# Finding the biaxial strain in the (001) plane that gives SiGe4Sn3 (P-43m) a chosen volume per atom

This section looks for the biaxial strain in the (001) plane at which SiGe4Sn3 (P-43m) has a volume per atom of 27.97 Å³. A deviation of 0.04 Å³ is allowed. The calculations use PBE in GPAW. Results can be computed for -0.8, 0, +0.8 and +1.6 %, but not for any other setting.

The first run, at 0 %, gives 27.70 Å³.

So far the result is too low. Since stretching a crystal usually gives it more volume, the next setting should be +0.8 %. The run with +0.8 % gives 27.96 Å³. The result matches 27.97 Å³ within the tolerance. So the search stops after two runs.